The mean nearest-neighbour distance of Ti2TaVSi4 (Pmmm) is to be brought to 2.5225 Å, within 0.0008 Å, by choosing the strain along [010] under uniaxial stress. Calculations use PBEsol in Quantum ESPRESSO. Only the settings -1.5, -0.75, 0, +0.75 and +1.5 % are available for calculation.

Starting at −1.5 %, the result is 2.5392 Å. A value that is too high at the end of the range leaves only one direction open. This was the case for the first run. The next run used −0.75 %. The calculation gave 2.5348 Å.

From a straight line through the last two results, the target lies at about +1.35 %. The next run is at +1.5 % and gives 2.5230 Å. This result matches the target of 2.5225 Å within the tolerance. The search ends here, after three runs.